For GaAlN2 (P3m1), the strain along [0001] under uniaxial stress that brings the minimum direct gap to 2.678 eV within 0.010 eV was sought through calculations with PBE in Quantum ESPRESSO. Results can be obtained at -1.5, -0.75, 0, +0.75 and +1.5 %, and at no other settings.

At 0 %, the first calculation yielded 2.555 eV. As the value was too low and the direction of change was not yet known, a second run was made at -0.75 %. It gave 2.617 eV. A linear estimate from the last two runs places the target near -1.49 %. The run was made at -1.5 %, the closest setting available, and gave 2.673 eV. This result is within the tolerance, so the search was concluded.